We looked for a crystal among 9 crystals of space group Pm whose maximum zone-centre phonon frequency without LO shift is 879.70 cm⁻¹, with a tolerance of 10.00 cm⁻¹. Each candidate was calculated in turn with PBEsol in VASP 6.6.1. From earlier calculations we already know the mean nearest-neighbour distance for every candidate. These values are shown here:

| candidate | mean nearest-neighbour distance (Å) |
|---|---|
| GaIn3SbP3 | 2.501 |
| ZnSnSe2 | 2.529 |
| MgZnO2 | 1.970 |
| TaSbO5 | 1.924 |
| Al2In2SbP3 | 2.473 |
| ZnSnO2 | 2.008 |
| Mg2ZnCdTe4 | 2.712 |
| MgMnCd2S4 | 2.433 |
| ZnSnS2 | 2.403 |

Earlier results for crystals of space group Pm show that those with a larger mean nearest-neighbour distance mostly have a lower maximum zone-centre phonon frequency without LO shift. We used this to guide which candidate to try.

The first candidate is MgMnCd2S4, and its maximum zone-centre phonon frequency without LO shift comes out as 327.28 cm⁻¹.

This is too low, so next we tried a crystal with a smaller mean nearest-neighbour distance: MgZnO2, whose mean nearest-neighbour distance is 1.970 Å. It gives 594.79 cm⁻¹.

That falls short of the target. Moving to a smaller mean nearest-neighbour distance, we tried TaSbO5 at 1.924 Å, which gives 884.43 cm⁻¹.

That is close enough, so this is the one.